# Selecting a crystal from sheets that contain chlorine by its ionisation energy

The question is which of 14 sheets that contain chlorine has an ionisation energy within 0.09 eV of 9.04 eV. Calculations with HSE06@PBE in GPAW 26.7.0 are made for one candidate after another. Each crystal structure had first been relaxed using PBE+D3(BJ).

For each candidate, the band gap is available from earlier calculations. The table that follows gives these values.

```
candidate                  form  band gap (eV)
GaTeCl             single layer           3.05
LuYCl6                 2 layers           6.50
PdPtCl4                2 layers           2.44
ZnCl2                  3 layers           5.43
Re3S4Cl            single layer           2.21
Re3Se4Cl               2 layers           1.75
Li2ReCl6               2 layers           2.83
CaCdCl4                2 layers           5.31
AlAgCl4                3 layers           4.56
NbS2Cl2            single layer           2.52
Mg2Br3Cl               2 layers           5.96
CaCl2      parallel, Cl over Ca           7.23
CdGeCl6            single layer           3.88
LiBiCl4                2 layers           3.80
```

Among sheets that contain chlorine, a larger band gap mostly goes with a higher ionisation energy, as earlier results show. The search uses this to choose the next candidate. Beginning with Re3S4Cl, the calculated ionisation energy is 7.19 eV. Being below the target, this calls for a candidate with a larger band gap. CaCdCl4, at 5.31 eV, gives 8.98 eV. This value is within the tolerance. The search thus ends after two runs with this crystal.